The aim is to establish, by PET-OMAD-S calculations in UPET, the strain along [0001] under uniaxial stress at which the minimum optical phonon frequency of Si3C (R3m) equals 146.7 cm⁻¹ to within 2.0 cm⁻¹. Only the settings -3, -2, -1 and 0 % are available for calculation.

At 0 % the result is 170.0 cm⁻¹. Because the first setting was at the edge of the range and its value was too high, the remaining settings all lie in one direction. −1 % follows and returns 146.4 cm⁻¹. This meets the target of 146.7 cm⁻¹ within tolerance. The search is complete after two runs.